Runs with HSE06@PBE in GPAW determine at which thickness of a film with (10-10) faces the minimum direct gap of AlP (wurtzite) comes to 2.932 eV, within 0.010 eV. All structures had been relaxed with PBEsol before these calculations. The available settings are limited to 6.7, 10, 13.4 and 16.7 Å.

Starting at 16.7 Å, the result is 2.692 eV.

With the value of the first run too low at the extreme setting, the search can proceed in one direction only. It continues with 13.4 Å, giving 2.699 eV.

The change went the right way but fell short, so the next run is at 10 Å, giving 2.725 eV.

The last step went the right way but not far enough, so 6.7 Å is next. It gives 2.931 eV.

This is within tolerance of the target, 2.932 eV, and the search ends after four runs.